# Target band gap within crystals of space group P2_1/m that contain oxygen

Task: among 11 crystals of space group P2_1/m that contain oxygen, find one with a band gap of 0.82 eV to within 0.20 eV. Candidates are calculated one after another with PBE in CP2K.

The candidates with their known mean atomic mass:

```
candidate	mean atomic mass (u)
Y2Si2O7	31
Li2TaNbGe2O10	37
LaLuO3	72
GeSnO4	43
HfNbO4	56
MgSn2O3	52
MgZn2O3	34
ZrNbO4	41
HfSiO4	45
InAg2AuO2	93
YHO2	30
```

For crystals of space group P2_1/m that contain oxygen, past results show mean atomic mass and band gap mostly moving in opposite directions: a higher mean atomic mass, a smaller band gap. That steers the search.

We started with YHO2. Its band gap comes out at 4.24 eV. The last result is above the target, so the search moves to a higher mean atomic mass. HfNbO4, with 56 u, gives 0.00 eV. A straight line through the last two results puts the target at a mean atomic mass of about 51 u. Of those left, MgSn2O3 (52 u) is closest, and it gives 0.96 eV. So this crystal is the one the search was after. Done after three runs.